To find the biaxial strain in the (0001) plane at which Ru (hcp) has a Fermi velocity of 7.392 ×10⁵ m/s (within 0.010 ×10⁵ m/s), I ran a series of r2SCAN calculations with Quantum ESPRESSO. Before these calculations, all structures had been relaxed with PBEsol. The choice is restricted to -1, -0.5, 0, +0.5 and +1 %, since those are the only settings at which runs can be made.

At 0 %, the first result is 7.287 ×10⁵ m/s. This falls short of the target, but one point alone does not tell the direction, so the next run is at -0.5 %. It gives 7.342 ×10⁵ m/s. Following a linear estimate based on the last two runs, the target lies near -0.95 %. The nearest available choice, -1 %, gives 7.394 ×10⁵ m/s. This is close enough to the target of 7.392 ×10⁵ m/s, and the search ends after three runs.

Here is the full list of runs, in the same order as I went through them above.

| strain (%) | mean Fermi velocity (×10⁵ m/s) |
|---|---|
| 0 | 7.287 |
| -0.5 | 7.342 |
| -1 | 7.394 |